The aim of this search is to find which of 12 crystals that contain arsenic has a maximum zone-centre phonon frequency without LO shift of 434.3 cm⁻¹, within 8.0 cm⁻¹. The maximum zone-centre phonon frequency without LO shift is calculated for one candidate at a time with PET-MAD-S 1.6+D3(BJ) in UPET. Earlier calculations give the following values of the bulk modulus for the candidates.

```
candidate	structure	bulk modulus (GPa)
Al4GaAs5	Cm	70
AsTeI	P3m1	23
Nb4As3P	C2	165
In5As3P2	R3m	61
AlIn2As2P	Cm	65
Al2InAsP2	P3m1	72
In3SbAsP	Pm	55
AlAs	zinc blende	70
GaAsS4	I-4	26
Ga4SbAsP2	I-4	68
Al4AsP3	Pm	81
Ga3In3Sb2As4	Cm	56
```

Among crystals that contain arsenic, earlier results indicate that a higher bulk modulus mostly goes with a higher maximum zone-centre phonon frequency without LO shift. The selection of candidates is guided accordingly.

The search started from AlIn2As2P, for which the calculated maximum zone-centre phonon frequency without LO shift is 411.4 cm⁻¹.

As the value is too low, the search moved to a higher bulk modulus, taking Al4AsP3 (81 GPa). The outcome was 437.1 cm⁻¹.

As this agrees with the target of 434.3 cm⁻¹, the crystal in question is the one sought, found after two runs.